Finding a target minimum direct gap within crystals of three elements

Task: among 11 crystals of three elements, find one with a minimum direct gap of 3.84 eV, within 0.09 eV. The minimum direct gap is calculated one candidate at a time with optB88-vdW in SIESTA 5.4.2. Before these calculations, all structures had been relaxed with PBE. Already at hand is the mean atomic mass of every candidate:

| candidate | structure | mean atomic mass (u) |
|---|---|---|
| Si5GeC6 | P3m1 | 24 |
| TaNbO5 | Pmn2_1 | 51 |
| PbTiO3 | cubic perovskite | 61 |
| Sc3InO6 | R3 | 35 |
| LiScS2 | R-3m | 29 |
| Sc4In3N7 | C2/m | 44 |
| SrCaH4 | Pmn2_1 | 22 |
| LuAlO3 | P-3m1 | 50 |
| MgCdS2 | P3m1 | 50 |
| HfSi5C6 | P3m1 | 33 |
| Al2SiO5 | C2/c | 20 |

In earlier results on crystals of three elements, mean atomic masses and minimum direct gaps mostly move in opposite directions: a higher mean atomic mass, a smaller minimum direct gap. That guides the choice.

A first run on LiScS2 returns a minimum direct gap of 2.38 eV. To bring the value up, the next candidate has a lower mean atomic mass: Al2SiO5 (20 u). It returns 5.50 eV. Linear estimate from the last two results: a mean atomic mass near 25 u. Of the remaining candidates, Si5GeC6, at 24 u, comes nearest. Result: 3.25 eV. Joining the last two results by a straight line points to a mean atomic mass of roughly 23 u. SrCaH4 lies nearest with 22 u and yields 3.89 eV. The search ends with SrCaH4, at 3.89 eV, after four runs.